Which of 11 crystals of space group R-3m has a band gap of 0.31 eV, within 0.07 eV? To find out, the band gap is calculated with rev-vdW-DF2 in Quantum ESPRESSO for one candidate at a time.

The table below lists the formation energy of each candidate, as known from earlier calculations.

| candidate | formation energy (eV/atom) |
|---|---|
| WS2 | -0.69 |
| AlSiTe | -0.26 |
| Sb2TeSe2 | -0.18 |
| Zn4P3 | 0.11 |
| AlSiS | -0.67 |
| Sb4Te5Se | -0.15 |
| W4Mo | 0.00 |
| BaGeI2F2 | -1.75 |
| CdSnF4 | -2.29 |
| As4Te3 | 0.02 |
| AlSiSe | -0.51 |

Earlier results for crystals of space group R-3m show that those with a higher formation energy mostly have a smaller band gap. We use this to guide the choice among the candidates.

1. The first candidate is Sb4Te5Se. Its band gap is 0.00 eV.
2. This is too low, so the next candidate should have a lower formation energy. We take AlSiSe, with a formation energy of -0.51 eV/atom, and obtain 1.16 eV.
3. The linear estimate from the last two results is a formation energy of about -0.25 eV/atom. Among the remaining crystals, AlSiTe, with -0.26 eV/atom, is nearest, and its value is 0.88 eV.
4. To bring the value down, the next candidate is Sb2TeSe2, with a higher formation energy, namely -0.18 eV/atom. Its result is 0.17 eV.

At this point the search has come up empty. Read through the rule that steered the search, the results so far suggest that the crystal we want should have a formation energy between -0.26 eV/atom and -0.18 eV/atom. None of the candidates we have not yet tried has a value in that window. Of all the crystals computed, Sb2TeSe2 came closest, at 0.17 eV.